## Adjusting the share of Bi replaced by Sb to set the density of Bi6Te5Se (P3m1)

We look for the share of Bi replaced by Sb that brings the density of Bi6Te5Se (P3m1) to 6.9 g/cm³, with a tolerance of 0.1 g/cm³. The calculations use PBE+D3(BJ) as implemented in Quantum ESPRESSO. The choice is restricted to the settings 0, 16.7, 66.7, 83.3 and 100 %, since runs are possible at these values only.

Our first run is at 100 % and gives 6.6 g/cm³. With the first run already at an end of the range and its value too low, there was just one direction left to go. Moving that way to 66.7 % gave 7.2 g/cm³.

From a linear estimate based on the last two runs, the target lies at about 83 %. Running at 83.3 %, the nearest available setting, yields 6.9 g/cm³. This meets the tolerance, and the search ends here, having taken three runs in total.